Goal: find the biaxial strain in the (001) plane at which the maximum zone-centre phonon frequency without LO shift of SiGeO4 (Cmmm) is 821 cm⁻¹, give or take 2 cm⁻¹. The calculations are done with SevenNet-l3i5 in SevenNet 0.13.0. The available settings are -0.8, 0, +0.8 and +1.6 %, and no others can be run.

The first result, at 0 %, is 851 cm⁻¹. The value is too high, but one run does not show the direction. We try +1.6 % next and get 822 cm⁻¹. With that, the result is inside the tolerance and no further runs are needed.